## The pressure at which V2MoS6 (P4_2/mnm) attains a given lattice parameter a

Calculations with PET-OMAD-S in UPET serve to find the pressure at which the lattice parameter a of V2MoS6 (P4_2/mnm) equals 5.57 Å within 0.01 Å. No settings other than 0, 5, 10 and 15 GPa were accessible to the calculations.

A first calculation at 15 GPa gives 5.53 Å. The result is too low, and because pressure usually shortens the lattice parameters, the search moves to 5 GPa, where the value is 5.62 Å. By a linear estimate from the last two runs, the target lies at about 10.6 GPa. The nearest setting, 10 GPa, yields 5.57 Å. This lies within the tolerance, and the search ends after three runs.